At which share of Mg replaced by Zn does the lattice parameter c of MgCN2 (R-3m) come to 14.016 Å, within 0.008 Å? Calculations with LDA, carried out in SIESTA 5.4.2, are used to answer this. Runs are possible at 0, 33.3, 66.7 and 100 %, and at no intermediate or other setting.

A first run is made at 33.3 %. It gives 14.143 Å. The result lies above the target, and one run alone does not indicate the direction of change. A second run at 0 % gives 14.186 Å. The last step went in the wrong direction, so the next run is made on the other side, at 66.7 %. It gives 14.088 Å. Since the last step went the right way but fell short, the next run is at 100 %. It yields 14.020 Å. The target is thus met within the tolerance, and the search concludes after four runs.

All of the runs discussed above appear in the following table, in chronological order.

```
share replaced (%)   c (Å)
33.3                14.143
0                   14.186
66.7                14.088
100                 14.020
```